I looked for a crystal among 9 crystals of space group P3m1 whose minimum optical phonon frequency is 35 cm⁻¹, allowing 4 cm⁻¹ either way, using r2SCAN in the unnamed code on one candidate at a time. From earlier calculations I already have the mean nearest-neighbour distance for every candidate, listed below.

| candidate | mean nearest-neighbour distance (Å) |
|---|---|
| GaB2As3 | 2.128 |
| Zr2MoC2N | 2.247 |
| WMoSiB | 2.332 |
| Ga4AsP3 | 2.375 |
| Ga2InAs3 | 2.479 |
| AlIn2Sb2P | 2.598 |
| ZnHgSeS | 2.460 |
| ZrHfAsC | 2.445 |
| Al3Ga2InAs6 | 2.473 |

Earlier results for crystals of space group P3m1 show that those with a larger mean nearest-neighbour distance mostly have a lower minimum optical phonon frequency. I use this to guide the choice. For WMoSiB, the first candidate, I get 172 cm⁻¹. Too high, so I move to a larger mean nearest-neighbour distance and pick AlIn2Sb2P (2.598 Å). The result is 35 cm⁻¹. This is the crystal I was looking for.